# Screening crystals that contain tellurium for a wanted minimum direct gap

The question is which of 10 crystals that contain tellurium reaches a minimum direct gap of 0.7 eV, to within 0.1 eV. Each candidate is calculated in turn using HSE06@PBE in GPAW. The calculations used crystal structures that had been relaxed beforehand with PBE. The candidates and their known mean atomic masses are listed in the table.

| candidate | mean atomic mass (u) |
|---|---|
| Cd3Pb2TeSe4 (Cm) | 119.5 |
| SrAl4PbTe8 (P422) | 101.7 |
| MgZn2Te3 (P3m1) | 89.6 |
| KLiTe2H2 (Pm) | 50.5 |
| MgCd3Te4 (P3m1) | 109.0 |
| Tl2Te5 (I4/m) | 149.5 |
| TlBiTe2 (R-3m) | 167.1 |
| Ag6TeSI2 (C2) | 106.1 |
| Y2Te2O (P-6m2) | 89.8 |
| BaPt2Te3 (P4_12_12) | 151.7 |

The choice was guided by earlier results for crystals that contain tellurium, among which those with a higher mean atomic mass mostly have a smaller minimum direct gap. Starting with MgCd3Te4, the calculated minimum direct gap is 1.6 eV. Because this is too high, we move to a higher mean atomic mass and calculate BaPt2Te3, whose mean atomic mass is 151.7 u. This gives 1.4 eV. The value lies above the target. The next candidate, TlBiTe2, has a higher mean atomic mass of 167.1 u and gives 0.7 eV. This is within the tolerance, and the search ended after three runs with this crystal.